Exercise: setting the lattice parameter a of YSc3In2N6 (C2/m) by changing the share of N replaced by P

Using MACE-MPA-0 in MACE, we search for the share of N replaced by P at which the lattice parameter a of YSc3In2N6 (C2/m) equals 11.605 Å within 0.100 Å. The settings you can choose from are 0, 33.3, 50, 83.3 and 100 %, and nothing in between can be run.

The calculation at 33.3 % comes out at 10.959 Å. Too low so far. Since one run says nothing about the direction, we add a run at 0 %. It gives 10.372 Å. From a straight line through the last two points, the target should lie near 70 %. The closest setting we can use is 83.3 %, and there the result is 12.098 Å. Drawing a straight line through the last two results, we expect the target at about 60 %. We run at the closest available setting, 50 %, and get 11.588 Å. We are within the tolerance now, so the search stops here after four runs.